Which of 16 crystals that contain aluminium has a formation energy of -2.6309 eV/atom, within 0.0900 eV/atom? We calculate the formation energy candidate by candidate with MACE-MPA-0 in MACE 0.3.16.

The table below lists the volume per atom of each candidate from earlier calculations.

| candidate | volume per atom (Å³) |
|---|---|
| Al3NiAg (R3m) | 15.4 |
| Al2GaInP3N (Pm) | 19.3 |
| YSc3AlN5 (R3m) | 11.5 |
| AlGa3As2P2 (Pm) | 22.3 |
| NbAlO4 (I4_1/a) | 10.1 |
| InAlN2 (Pmmn) | 10.8 |
| Zr3Ta3Al2C4 (P3m1) | 14.4 |
| AlGa2As3 (I-4m2) | 23.6 |
| Al2CuRh3 (P4/mmm) | 13.4 |
| Al2NiRu (Heusler) | 12.8 |
| TiAlCo4 (F-43m) | 12.1 |
| ScAlBi2O6 (P4/mmm) | 12.4 |
| Al4GaSb2As3 (I-4m2) | 25.7 |
| La2Al4Cu3Ag3 (Amm2) | 19.0 |
| BaNbAl2O6 (R32) | 11.3 |
| Mn3AlIr4 (Im-3m) | 14.0 |

Earlier results for crystals that contain aluminium show that those with a larger volume per atom mostly have a higher formation energy. This guides the choice of the next candidate.

1. We begin with NbAlO4 and find -2.8437 eV/atom.
2. To raise the result, we pick BaNbAl2O6, whose volume per atom is larger at 11.3 Å³. The calculation gives -2.6476 eV/atom.

That is within the tolerance, so the search has found its crystal.